# Biaxial strain in the (0001) plane as a route to a target in-plane stress in KLiTa2O6 (R3)

For KLiTa2O6 (R3), the aim is an in-plane stress of 1.380 GPa, within 0.300 GPa, and the biaxial strain in the (0001) plane needed for it is sought through calculations with PBEsol in the unnamed code. Runs could be performed at -1.5, -0.75, +0.75 and +1.5 % and at no other settings.

The first run, at -1.5 %, gives -2.568 GPa. Here the value was too low, and more stretching needs more tensile stress. The next setting chosen on that basis was +0.75 %, giving 1.314 GPa. The result falls within the tolerance, which concluded the search.